Find which of 8 crystals of space group Pbam that contain oxygen has a formation energy within 0.03 eV/atom of -2.80 eV/atom. Each candidate is calculated in turn, using r2SCAN in the unnamed plane-wave code. We begin with the volume per atom of each candidate, known from earlier calculations.

| candidate | volume per atom (Å³) |
|---|---|
| Cd2SiO4 | 10.8 |
| Ca2PtO4 | 12.5 |
| Zn2SiO4 | 9.1 |
| HfCd2O4 | 12.9 |
| Nb2O5 | 17.2 |
| Ca2Co2O5 | 11.1 |
| Mg2SnO4 | 11.1 |
| Ca2SnO4 | 13.0 |

Earlier results for crystals of space group Pbam that contain oxygen show that those with a larger volume per atom mostly have a lower formation energy. This guides the choice.

The calculation for HfCd2O4, taken first, gives -2.30 eV/atom.

Above target, so the next candidate has a larger volume per atom. This is Nb2O5, at 17.2 Å³, giving -2.80 eV/atom.

That is close enough to the target, so this crystal is the answer.